A target band gap among crystals that contain indium

Target: a band gap of 2.03 eV, give or take 0.07 eV. Candidates: 12 crystals that contain indium. Method: HSE06+D3(BJ) in VASP 6.6.1, one crystal per run. Structure relaxation was done separately, with PBEsol. The mean atomic mass is known for all candidates. Here it is:

```
candidate,structure,mean atomic mass (u)
GaIn2Sb3,I-4m2,110.77
Al2GaIn2As2P3,Pm,59.61
ZnIn2Se4,I-4,87.27
InCu7O4,P2/m,51.97
GaInSbP,R3m,84.32
Al3Ga2InAs6,P1,65.40
GaIn2P3,I-4m2,65.38
GaInCu2O4,P2/m,46.95
InAu3Se2,Pmma,143.95
AlIn2SbAs2,P3m1,88.04
InAlSb2,R3m,96.33
Al2Ga2InAs5,I-4m2,68.28
```

In earlier results for crystals that contain indium, mean atomic mass and band gap mostly move in opposite directions: a higher mean atomic mass, a smaller band gap. That tells us where to look. First candidate: AlIn2SbAs2. Its band gap comes out at 0.19 eV. Too low, so we go to a lower mean atomic mass: GaInCu2O4 (46.95 u), which gives 2.00 eV. That matches the target of 2.03 eV, so this crystal is the one, found after two runs.